Calculations with PBEsol in the unnamed plane-wave code are used to find the biaxial strain in the (0001) plane at which TiSiC2 (R3m) attains an electronic permittivity of 13.493, to within 0.030. Calculations are available only at the settings -2, -1, 0, +1 and +2 %.

Starting at +2 %, the calculation returns 13.108.

The value from the first run, made at the end of the available range, is too low. The search accordingly moves to the settings that remain on one side, beginning with 0 %, which gives 13.295.

By a linear estimate through the last two points, the target lies at about -2.1 %. The next run therefore uses -2 % and gives 13.596.

The last two runs, joined by a straight line, point to roughly -1.3 %. At -1 %, the closest setting that can be used, the result is 13.432.

No setting in the available range achieves the target of 13.493 within the tolerance. The results for -2 % and -1 %, which are neighbours, lie on either side of it. The nearer of the two is -1 %, at 13.432, and a straight line through both results crosses the target at approximately -1.4 %.